## Thickness of a film with (101) faces and the electron affinity of Mg4SiGe (P4/mmm)

This search looked for the thickness of a film with (101) faces that brought the electron affinity of Mg4SiGe (P4/mmm) to 2.753 eV, within 0.010 eV, using HSE03 calculations in the unnamed plane-wave code. Before these calculations, all structures were relaxed with LDA. Only 3.6, 7.2, 10.9 and 14.5 Å were available as settings for the runs.

The search began at 10.9 Å, which gave 2.683 eV. The value fell short of the target, and one run alone gave no direction. A run at 14.5 Å followed and gave 2.756 eV. That value was close enough to 2.753 eV, and the search stopped there, having taken two runs.